### The biaxial strain in the (111) plane required for a target in-plane stress in AlSb (zinc blende)

We sought the biaxial strain in the (111) plane at which the in-plane stress of AlSb (zinc blende) reaches −2.5 GPa within 0.2 GPa, using PBEsol+SOC calculations in VASP. Calculations are available only at the following settings: -2, -1, +1 and +2 %.

The first run, at −1 %, gives −1.2 GPa. It is known that more stretching needs more tensile stress. As the value so far was too high, the search moved to −2 %, where the result was −2.4 GPa. The result is within the tolerance, so no further runs were required.